A mean nearest-neighbour distance of 2.670 Å, to within 0.010 Å, is sought among 12 crystals that contain indium. One candidate at a time is calculated with r2SCAN+D3(BJ) in GPAW. The mean atomic mass of each candidate is already known and is listed below.

| candidate | structure | mean atomic mass (u) |
|---|---|---|
| AlInP2 | P3m1 | 50.9 |
| TaInSe4 | P-6m2 | 101.9 |
| In2AsP | P-4m2 | 83.9 |
| LiIn | CsCl type | 60.9 |
| AlIn3As4 | Pmm2 | 83.9 |
| InCuCl4 | C2/m | 53.4 |
| GaIn3Se4 | P3m1 | 91.3 |
| LiInS2 | I-42d | 46.5 |
| InBPN | P-6m2 | 42.7 |
| InSe | Pnnm | 96.9 |
| Ga6In2Se5S3 | P3m1 | 71.2 |
| In2SeS | R3m | 85.2 |

Earlier results for crystals that contain indium show that a higher mean atomic mass mostly goes with a larger mean nearest-neighbour distance. This is used to guide the choice of candidates.

1. The search is begun with In2AsP, for which 2.573 Å is obtained.
2. Since the result is too low, a higher mean atomic mass is required. The candidate GaIn3Se4 (91.3 u) gives 2.598 Å.
3. The value falls short of the target. Next, InSe is chosen for its higher mean atomic mass (96.9 u), and 2.639 Å is obtained.
4. By a straight line through the last two points, the target lies near a mean atomic mass of 101.1 u. TaInSe4, with 101.9 u, comes closest and gives 2.669 Å.

The crystal looked for is thus identified, its result matching the target of 2.670 Å.